### Picking one of the films that contain zinc by its electron affinity

Which of these 9 films that contain zinc has an electron affinity of 3.62 eV, within 0.02 eV? To find out, I calculate the electron affinity for one candidate at a time with PW91 in VASP 6.6.1. These values were computed on structures that had already been relaxed with PBEsol. We already have the band gap of each candidate from earlier calculations. I have listed them here:

```
candidate	crystal structure	film	band gap (eV)
ZnCdSeS(11-20)	R3m	8.1 Å	1.834
MgZnTe2(11-20)	R3m	6.6 Å	1.865
TiZnO3(0001)	R-3	9.2 Å	3.110
ZnTe(110)	zinc blende	6.4 Å	1.488
ZnO(10-10)	wurtzite	8.4 Å	1.059
Zn2HgTe2Se(11-20)	P3m1	8.6 Å	1.293
ZnHgSeS(11-20)	P3m1	4.0 Å	2.122
ZnCdSe2(11-20)	P3m1	6.2 Å	1.975
HgZnTe2(11-20)	R3m	8.9 Å	1.129
```

In earlier results for films that contain zinc, the ones with a larger band gap were mostly the ones whose electron affinity was smaller, and that guided the order of the search.

I started with ZnO(10-10), which gave 4.77 eV. The value is too high, so the next choice was TiZnO3(0001), whose band gap is larger at 3.110 eV. It came out at 3.39 eV. Too low, so the search moved to a smaller band gap. The next candidate, ZnHgSeS(11-20) with 2.122 eV, gave 3.82 eV. After three runs, the search has come up empty. Going by the results so far and the rule we used to steer it, the crystal we want should have a band gap between 2.122 eV and 3.110 eV, but none of the remaining candidates falls in that range. The closest we got was ZnHgSeS(11-20), at 3.82 eV.